**Screening crystals that contain oxygen by density**

Which of 8 crystals that contain oxygen has a density of 4.48 g/cm³, to within 0.09 g/cm³? The density is calculated with mBEEF in VASP, one candidate at a time. The table lists the mean atomic mass of each candidate, which is already known.

| candidate | mean atomic mass (u) |
|---|---|
| LaVO4 (I4_1/amd) | 42.31 |
| YAgO2 (R-3m) | 57.19 |
| Ca2GeO4 (I4/mmm) | 30.97 |
| MgZr2O5 (Cmcm) | 35.84 |
| SrZrO3 (I4/mcm) | 45.37 |
| KNaNb2O6 (R3m) | 34.39 |
| CdSiO3 (R-3c) | 37.70 |
| PbO2 (Pa-3) | 79.73 |

For crystals that contain oxygen, earlier results link a higher mean atomic mass with a higher density in most cases. That trend steers the choice of candidate.

The search starts with SrZrO3, whose density comes out at 5.37 g/cm³.

Above the target, so the search moves to a lower mean atomic mass. CdSiO3, with 37.70 u, gives 6.78 g/cm³.

This breaks the rule of thumb, as CdSiO3 lies further from the target. Mean atomic mass is not everything, so the search carries on. Since the value is too high, Ca2GeO4 is chosen for its lower mean atomic mass of 30.97 u. Its result is 4.34 g/cm³.

Joining the last two points with a straight line gives a mean atomic mass near 31.36 u. KNaNb2O6, with 34.39 u, is nearest among the rest and gives 4.42 g/cm³.

This is the crystal that was looked for, so the search ends here.